Sought is the shear strain between [1-100] and [0001] at which SiC (R3m) has a mean nearest-neighbour distance of 1.8850 Å, within 0.0005 Å. Calculations with PBE in VASP are used. Calculations can be carried out only at 0, +1.5, +3 and +4.5 %.

Starting at 0 %, the result is 1.8953 Å. With the end of the range already tried and found too high, the remaining settings all lay on one side. Of these, +1.5 % was chosen next. It gave 1.8917 Å. A straight line through the last two runs reaches the target at about +4.3 %. The nearest available setting is +4.5 %, which gives 1.8847 Å. Since the target is reached within the tolerance, the search is complete.